The task in this entry is to find the biaxial strain in the (001) plane at which the strain normal to the plane of Bi3AsO7 (P-1) comes to 0.4 %, with a tolerance of 0.1 %. I use PBE in VASP. For this question I am restricted to runs at -1, -0.5, +0.5 and +1 %.

At +0.5 % the result is -0.3 %.
Because a crystal that is stretched in a plane usually gets thinner across it, a value that is too low tells me which side to search. I choose -0.5 % and obtain 0.3 %.
With this value inside the tolerance, the search is complete after two runs.